## AlCuTe2 (I-42d): in-plane stress as a function of biaxial strain in the (001) plane

Calculations with r2SCAN, performed in VASP, were used to establish at which biaxial strain in the (001) plane the in-plane stress of AlCuTe2 (I-42d) came to 1.54 GPa within a tolerance of 0.20 GPa. Runs were possible only at the following settings: -3, -1.5, +1.5 and +3 %.

The search began at +1.5 %, where the result was 1.15 GPa. The current value was too low, and because more stretching needs more tensile stress, the search turned to the side this implied. At +3 % the result was 2.11 GPa. The search therefore found no suitable setting. Of the two neighbouring settings +1.5 % and +3 %, whose results lay on either side of the target of 1.54 GPa, +1.5 % was closer, with 1.15 GPa. Linear interpolation gave an estimate of about +2.1 %.